Finding a target Drude plasma energy among crystals that contain tungsten

The aim was to find, among 12 crystals that contain tungsten, one whose Drude plasma energy is 5.99 eV to within 0.10 eV. I used r2SCAN in VASP and calculated one candidate at a time.

Earlier calculations give the Fermi velocity of all candidates, as listed below.

| candidate | structure | mean Fermi velocity (×10⁵ m/s) |
|---|---|---|
| W2SiC | Pmm2 | 3.5 |
| WGeC2 | P3m1 | 5.6 |
| AlWN2 | P3m1 | 2.4 |
| WMoN2 | P3m1 | 3.7 |
| HfWC2 | P-6m2 | 7.4 |
| WSiC | I4mm | 5.0 |
| AlWC2 | P3m1 | 3.2 |
| AlWCO | P3m1 | 3.2 |
| AlWAsC | P3m1 | 6.4 |
| WMoSiGe | Pmm2 | 4.3 |
| WMoSiC | Pmm2 | 3.9 |
| AlRhRuW | P4mm | 5.4 |

I relied on a trend seen in earlier results for crystals that contain tungsten: where the Fermi velocity is higher, the Drude plasma energy is mostly higher as well. For the first candidate, AlWN2, the Drude plasma energy is 3.40 eV. Since the result is too low, the next candidate has a higher Fermi velocity. I chose WGeC2 (5.6 ×10⁵ m/s), which gives 3.95 eV. The result lies below the target, so the next candidate was HfWC2, with a higher Fermi velocity of 7.4 ×10⁵ m/s. Its result is 6.04 eV. So this is the crystal that the search was meant to find, reached after three runs.